Finding the biaxial strain in the (0001) plane that gives GaBSbAs (R3m) its wanted volume per atom

The task: find the biaxial strain in the (0001) plane that gives GaBSbAs (R3m) a volume per atom of 20.080 Å³, within 0.040 Å³. We use LDA in CP2K 2026.2. The available runs use 0, +0.8, +1.6 and +2.4 %, and nothing lies in between.

A first run at 0 % returns 19.808 Å³. So far the value is too low. We know that stretching a crystal usually gives it more volume. This points to +0.8 % as the next setting, and it yields 20.071 Å³. The search ends after two runs, at +0.8 %, where the value of 20.071 Å³ meets the target of 20.080 Å³.